### Finding the share of Mn replaced by Ni that gives MnPdGe (P-62m) a chosen density

This section looks for the share of Mn replaced by Ni at which MnPdGe (P-62m) has a density of 9.50 g/cm³. A deviation of 0.04 g/cm³ is allowed. The calculations use PBEsol in VASP. We were limited to runs at 0, 33.3, 66.7 and 100 %.

I started at 33.3 %. This gives 9.33 g/cm³.

This value is too low. One run does not show which way to go. So a second run is made at 0 %. It gives 9.09 g/cm³.

A linear estimate from the last two runs puts the target near 57 %. The closest setting I can use is 66.7 %. The result there is 9.52 g/cm³.

This is within the tolerance. The search is complete.

The following table gives each run in the order of calculation.

\begin{tabular}{lr}
\hline
share replaced (\%) & density (g/cm³) \\
\hline
33.3 & 9.33 \\
0 & 9.09 \\
66.7 & 9.52 \\
\hline
\end{tabular}